## Finding the biaxial strain in the (0001) plane that gives Ta2CN (P3m1) the wanted volume per atom

At what biaxial strain in the (0001) plane does Ta2CN (P3m1) reach a volume per atom of 13.34 Å³, within 0.02 Å³? To find out, I run calculations with PBE in the unnamed code. The calculations can be set up at -3, -2, -1 and 0 %, and at no other settings.

The first run, at −1 %, gives 13.49 Å³.

So far the result is too high. It is known that stretching a crystal usually gives it more volume. That points to −2 % as the next setting, and it gives 13.34 Å³.

The result is within the tolerance, so no further runs are needed. The search took two runs in total.